PBE calculations in GPAW are used to find the thickness of a film with (11-20) faces that gives ZnCdSe2 (P3m1) an electron affinity of 4.185 eV. A result within 0.020 eV counts as a match. r2SCAN was used for the preceding structure relaxation. The settings that can be computed are 6.2, 8.2, 10.3 and 12.4 Å.

The first calculation is done at 8.2 Å. It gives 4.008 eV. The value lies below the target. A second point is needed. At 12.4 Å, the result is 4.197 eV. The target is met at 12.4 Å, where the value is 4.197 eV.